Setting the uniaxial stress of Ru2SiGe (P2_1) through the strain along [010] under uniaxial stress

The aim is to find the strain along [010] under uniaxial stress at which Ru2SiGe (P2_1) has a uniaxial stress of −2.4 GPa, to within 0.2 GPa. Calculations use PET-OMat-S in UPET 0.3.1. Calculations can be done at -1.5, -0.75, +0.75 and +1.5 % only.

The search begins at +1.5 %, which gives 1.8 GPa. So far the value is too high. We know that more stretching needs more tensile stress. The search therefore moves to −0.75 % and obtains −1.1 GPa. From a straight line through the last two points, the target lies at about −1.76 %. The run at −1.5 % gives −2.3 GPa. That is close enough to −2.4 GPa. No further runs are needed.